To find which of 15 crystals of space group R3 reaches a band gap of 0.43 eV (within 0.10 eV), candidates were run one by one with PBEsol in Quantum ESPRESSO 7.5. For each candidate, the formation energy is already known from earlier calculations:

| candidate | formation energy (eV/atom) |
|---|---|
| Pd4Si3Ge | -0.435 |
| Sc3BiO6 | -2.994 |
| Li7SbO6 | -1.883 |
| ZnCdGe2O6 | -1.579 |
| Ga2InN3 | -0.373 |
| Hf2InCuO6 | -2.502 |
| LaScAl2O6 | -3.327 |
| MgZn4CdO6 | -1.584 |
| Mn3SeO6 | -1.282 |
| Cr2AlCuSe6 | -0.447 |
| TiMnCr2O6 | -2.210 |
| Cr2InCuSe6 | -0.345 |
| CrAlMo4N6 | -0.654 |
| ZnCdGeSnO6 | -1.544 |
| Co7NiSi8 | -0.688 |

Among crystals of space group R3, a higher formation energy has mostly gone with a smaller band gap in earlier results, and the search uses this as a guide.

A first calculation for Cr2AlCuSe6 returns 0.00 eV.

That is too low, so a crystal with a lower formation energy is next: Co7NiSi8, with a formation energy of -0.688 eV/atom. It gives 0.00 eV.

With the result too low, the search moves to Mn3SeO6, whose formation energy is -1.282 eV/atom, a lower value. It yields 0.40 eV.

This is the crystal the search was looking for, so it ends here.